Among 11 crystals of space group P6_3/m, we seek one whose density is 3.974 g/cm³ within 0.200 g/cm³, calculating candidates one by one with PBE in VASP 6.6.1.

The table gives the known mean atomic mass of every candidate.

```
candidate  mean atomic mass (u)
CdS3                         52
In3Mo3Te                    109
Na3AlO3                      21
AlN                          20
Sr3AlN3                      47
SiCl3                        34
Zr3AlN3                      49
Si3N4                        20
B4C3                         11
Li3B                          8
Al3C2                        21
```

Among crystals of space group P6_3/m, a higher mean atomic mass mostly goes with a higher density, according to earlier results. The search uses this trend to pick the next candidate.

1. The search opens with Al3C2, at 2.823 g/cm³.
2. A value that is too low calls for a higher mean atomic mass, so SiCl3, whose mean atomic mass is 34 u, is calculated next, giving 1.376 g/cm³.
3. The step to SiCl3 led away from the target, against the rule of thumb, so the mean atomic mass cannot be the whole story. The search carries on. The next candidate, CdS3, has a higher mean atomic mass of 52 u, chosen because the last result was too low. Its result is 4.443 g/cm³.
4. Joining the last two points by a straight line gives about 49 u as the mean atomic mass for the target. Among those left, Zr3AlN3 at 49 u is nearest, with a result of 6.112 g/cm³.
5. Against the rule of thumb, the value for Zr3AlN3 is further from the target than before. The mean atomic mass is therefore not all that counts, and further candidates follow. A value that is too high calls for a lower mean atomic mass, so Sr3AlN3, whose mean atomic mass is 47 u, is calculated next, giving 4.018 g/cm³.

This crystal is the one sought, which ends the search after five runs.